# Setting the pressure to obtain a given lattice parameter b for TiCo2IrSi4 (Pm)

For TiCo2IrSi4 (Pm), we search for the pressure that gives a lattice parameter b of 3.6297 Å, within 0.0040 Å, using PBEsol as implemented in GPAW. We compute this quantity only at 0, 4, 8, 12 and 16 GPa.

The first run, at 0 GPa, gives 3.6863 Å. The value so far is too high. Since pressure usually shortens the lattice parameters, the next run uses 4 GPa, which gives 3.6670 Å. Drawing a straight line through the two latest results places the target at about 11.7 GPa. At the nearest setting, 12 GPa, we find 3.6313 Å. This run satisfies the tolerance and completes the search.